The question addressed here is which of 14 crystals that contain aluminium reaches an elastic constant C44 of 61.1 GPa, with a tolerance of 4.0 GPa. It is answered by calculating the elastic constant C44 with SevenNet-l3i5 in SevenNet 0.13.0, candidate by candidate.

The following table lists the mean nearest-neighbour distance of the candidates, taken from previous calculations.

```
candidate,structure,mean nearest-neighbour distance (Å)
Ti4Cr2AlSn,R-3m,2.6506
Ti5AlSiC3,R3m,2.2477
La3TiAl2O9,P4/mmm,2.0670
Al5Ni,P4/mmm,2.6470
AlB2SbP2,P3m1,2.1156
VAl3O6,R-3,1.8894
Al2Hg3S6,R3,2.3566
MgAlSi,P4/nmm,2.6665
Al4CoNiRh2,I4mm,2.5299
AlGaAu,half-Heusler,2.6550
NaAlO2,R-3m,2.0586
TaAlN2,P-3m1,2.1021
Hf3Ta3Al6C10,P-3m1,2.1080
Mn2AlInCd2Cu2,P4mm,2.7187
```

Earlier results for crystals that contain aluminium show that those with a larger mean nearest-neighbour distance mostly have a lower elastic constant C44. This trend guides the choice of the next candidate.

The search begins with AlGaAu, for which the calculated elastic constant C44 is 10.3 GPa. Too low. The search turns to Al2Hg3S6, whose mean nearest-neighbour distance of 2.3566 Å is smaller, and finds 13.4 GPa. With the value too low, NaAlO2 is chosen next for its smaller mean nearest-neighbour distance of 2.0586 Å. The calculation returns 62.9 GPa. This lies within the tolerance around the target of 61.1 GPa, so this crystal is the one sought. The search required three runs.